The volume per atom of Sb2TeSe2 (R-3m) depends on the biaxial strain in the (0001) plane. Which biaxial strain in the (0001) plane gives 29.020 Å³, within 0.040 Å³? PET-MAD-S 1.6+D3(BJ) calculations in UPET are used to find out. Runs are available only at -1, 0, +1 and +2 %.

First run: 0 %, giving 28.763 Å³. Current value: too low. It is known that stretching a crystal usually gives it more volume. That points to +2 %, which gives 29.218 Å³. A straight line through the last two runs reaches the target at about +1.1 %. The nearest setting available is +1 %. It gives 29.003 Å³. This meets the target of 29.020 Å³. No further runs.

The table below gives every run described above, in order.

| strain (%) | volume per atom (Å³) |
|---|---|
| 0 | 28.763 |
| 2 | 29.218 |
| 1 | 29.003 |